Among 9 crystals that contain oxygen, the one sought has a volume per atom of 16.514 Å³, allowing 0.300 Å³. Its volume per atom is obtained candidate by candidate with rVV10 in VASP.

Below, the candidates appear with their mean atomic mass, which is known in advance.

| candidate | structure | mean atomic mass (u) |
|---|---|---|
| MgSnO3 | I4/mcm | 38.20 |
| MgZrO3 | I4/mcm | 32.71 |
| MgCd3Cu2O6 | P4mm | 48.72 |
| Ge4TeSeSO | Pm | 68.14 |
| MgTiO3 | I4/mcm | 24.03 |
| MoO3 | P2_1/m | 35.99 |
| Si3GeO8 | Cmmm | 23.74 |
| Pt2SeSO2 | Pm | 88.86 |
| H10C14SNO | P2_1/c | 8.90 |

For crystals that contain oxygen, earlier results show that the volume per atom is mostly larger where the mean atomic mass is higher. This rule guides which candidate comes next. For Si3GeO8, the first candidate, the calculation gives 8.557 Å³. Since the result falls short of the target, Ge4TeSeSO follows, its mean atomic mass being higher at 68.14 u. The result is 24.014 Å³. Linear estimate: a mean atomic mass near 46.60 u. The closest remaining candidate is MgCd3Cu2O6, at 48.72 u, with a result of 14.114 Å³. Search outcome: based on the results so far and the rule that guided the search, the wanted crystal should have a mean atomic mass between 48.72 u and 68.14 u. None of the untried candidates falls in that range. The closest result was that of MgCd3Cu2O6, at 14.114 Å³.